This search looks for an electron affinity of 2.740 eV, within 0.080 eV, among 11 films with (001) faces. Each candidate is calculated in turn with PBE in GPAW 26.7.0. The crystal structures were relaxed beforehand with PBEsol. Known values of the band gap, from earlier calculations, are listed for each candidate in the table.

\begin{tabular}{lrrr}
\hline
candidate & crystal structure & film & band gap (eV) \\
\hline
MgGeO3(001) & C2/c & 10.2 Å & 2.670 \\
ZrO2(001) & I4\_1/amd & 13.3 Å & 3.151 \\
RbLiF2(001) & C2/c & 7.7 Å & 5.118 \\
Li3Ag2I5(001) & – & 15 Å, Ag at the surface & 1.034 \\
MgNb2O5(001) & Cmcm & 4.9 Å & 1.194 \\
GeSn(001) & Pmma & 6.2 Å, H-capped & 0.697 \\
GeTe(001) & rock salt & 4.3 Å & 0.508 \\
SiGeO4(001) & P2\_1 & 14.1 Å & 2.946 \\
SiGeSn(001) & C2/m & 10.6 Å, H-capped & 0.904 \\
YNbO4(001) & P2/c & 10.5 Å & 3.502 \\
Os3Se4S2(001) & – & 9 Å, S at the surface & 0.272 \\
\hline
\end{tabular}

Earlier results for films with (001) faces show that a larger band gap mostly goes with a smaller electron affinity. This trend guides the choice of candidates.

The first candidate is GeTe(001). Its electron affinity comes out as 3.694 eV.

The result is too high. We therefore pick a crystal with a larger band gap: MgNb2O5(001), at 1.194 eV. It gives 4.017 eV.

Against the rule of thumb, MgNb2O5(001) increases the distance to the target. The band gap is thus not all that counts. Since the value is above the target, we try SiGeO4(001), with a larger band gap of 2.946 eV. This gives 5.125 eV.

SiGeO4(001) departs from the expected trend. Its result lies further from the target. Other factors besides the band gap must matter. Since the value is above the target, we try RbLiF2(001), with a larger band gap of 5.118 eV. This gives 0.920 eV.

The result undershoots. A smaller band gap should help, so we take ZrO2(001) (3.151 eV). It returns 2.762 eV.

ZrO2(001) yields 2.762 eV, which meets the target. The search required five runs.